Searching crystals of space group Ccce for a wanted density of states near the Fermi level

The goal is to find, among 9 crystals of space group Ccce, one with a density of states near the Fermi level of 0.336 states/eV per atom to within 0.008 states/eV per atom. We compute the density of states near the Fermi level candidate by candidate, using PBEsol in SIESTA 5.4.2. From earlier calculations we already know the mean nearest-neighbour distance of each candidate:

```
candidate	mean nearest-neighbour distance (Å)
CuSn4	2.7667
PdSb4	2.8228
Ag4Au	2.6978
In4Au	2.8534
PtSi4	2.4482
Mg4Pd	2.6470
PtSn4	2.8072
AuSn4	2.8788
PdSn4	2.7916
```

Because earlier results for crystals of space group Ccce show a larger mean nearest-neighbour distance mostly paired with a higher density of states near the Fermi level, the mean nearest-neighbour distance guides which candidate to try. First up is PdSn4, at 0.322 states/eV per atom. This undershoots. The search turns to PtSn4, whose mean nearest-neighbour distance is larger at 2.8072 Å. The result is 0.337 states/eV per atom. That matches 0.336 states/eV per atom, so the search ends here after two runs.